**Finding a crystal with a given mean nearest-neighbour distance among crystals of space group P-3m1**

We have 9 crystals of space group P-3m1. We want one with a mean nearest-neighbour distance of 2.7814 Å, give or take 0.0300 Å. Each candidate is calculated separately with PET-OMAD-S in UPET 0.3.1. For each candidate, the mean atomic mass is already known. Here it is:

| candidate | mean atomic mass (u) |
|---|---|
| SrCd2As2 | 92 |
| K2GeF6 | 29 |
| Si2Sn | 58 |
| CsAu3S2 | 131 |
| MgBe2As2 | 38 |
| GePb2Se3 | 121 |
| Na2W3O9 | 53 |
| Nb2BiSbS4 | 81 |
| HfCu2P2 | 74 |

Earlier results for crystals of space group P-3m1 show a trend. Those with a higher mean atomic mass mostly have a larger mean nearest-neighbour distance. We use this to guide the choice. The search begins with Si2Sn. Its mean nearest-neighbour distance is 2.4583 Å. That is too low. So we want a crystal whose mean atomic mass is higher. We take SrCd2As2, with a mean atomic mass of 92 u. It gives 2.7954 Å. This is close enough to 2.7814 Å. So this crystal is the one we wanted.